Here the search runs over 14 films with (0001) faces: the aim is a surface energy of 1.9 J/m², within 0.1 J/m², and each candidate is calculated on its own with PBE in GPAW 26.7.0.

Earlier calculations already give the mean nearest-neighbour distance of each candidate, as the table below shows.

| candidate | crystal structure | film | mean nearest-neighbour distance (Å) |
|---|---|---|---|
| LiAg2(0001) | P-3m1 | 20.6 Å | 2.767 |
| TaGe2(0001) | P6_222 | 11.3 Å | 2.617 |
| Zr(0001) | hcp | 15.5 Å | 3.097 |
| Cd(0001) | hcp | 13.2 Å | 3.020 |
| In(0001) | R-3m | 9.8 Å | 3.289 |
| Ti(0001) | hcp | 9.3 Å | 2.744 |
| Co(0001) | P6_3/mmc | 6.1 Å | 2.454 |
| WSi2(0001) | P6_422 | 8.9 Å | 2.499 |
| Ti3Se4(0001) | P6_3/m | 5.3 Å | 2.498 |
| LiIn2(0001) | CdI2 type | 21.7 Å | 3.028 |
| Mg3Au(0001) | P6_3/mmc | 8.5 Å | 2.787 |
| Zn(0001) | hcp | 9.8 Å | 2.656 |
| In3Cd(0001) | P6_3/mmc | 13.5 Å | 3.299 |
| Ru(0001) | hcp | 17.0 Å | 2.626 |

Previous results for films with (0001) faces suggest a useful rule: where the mean nearest-neighbour distance is larger, the surface energy is mostly lower. The search makes use of this. The first candidate is In(0001), with a surface energy of 0.3 J/m². To bring the value up, the next choice has a smaller mean nearest-neighbour distance: Ti(0001), at 2.744 Å, giving 2.0 J/m². With that result, the search has found its crystal, after two runs.